### Finding a target ionisation energy among films that contain scandium

We look for a crystal with an ionisation energy of 6.48 eV, allowing 0.09 eV, among 12 films that contain scandium. One candidate at a time is calculated with LDA in CP2K. Before these calculations, the structures had been relaxed with another method, PBE.

Values of the band gap for all candidates, known from earlier calculations, are given here.

| candidate | crystal structure | film | band gap (eV) |
|---|---|---|---|
| ScInO3(0001) | R-3 | 19.4 Å | 2.71 |
| Sc3AlN4(11-20) | R-3m | 7.8 Å | 0.15 |
| ScAl2GaN4(110) | P4mm | 10.7 Å | 0.91 |
| Sc3GaN4(100) | I4/mmm | 9.0 Å | 0.86 |
| ScZnInO4(11-20) | R3m | 8.6 Å | 1.62 |
| YSc2AlN4(11-20) | R3m | 8.0 Å | 1.55 |
| Sc5PN4(001) | I4/m | 4.8 Å | 0.43 |
| YScAlN3(100) | C2/m | 14.4 Å | 0.91 |
| ScInCdO4(11-20) | R3m | 8.7 Å | 1.30 |
| Sc2InN3(10-10) | P-3m1 | 8.4 Å | 0.31 |
| ScAlN2(11-20) | P3m1 | 8.3 Å | 2.14 |
| Sc4InN5(001) | I4/m | 9.1 Å | 1.10 |

For films that contain scandium, previous results suggest a simple guide: where the band gap is larger, the ionisation energy is mostly higher as well. The candidates are picked with this in mind.

We begin with ScAl2GaN4(110). Its ionisation energy comes out as 4.45 eV. Since the result lies below the target, we turn to a crystal with a larger band gap. This is ScInO3(0001), at 2.71 eV, and it gives 6.53 eV. This crystal is the one that was looked for, so the search ends here.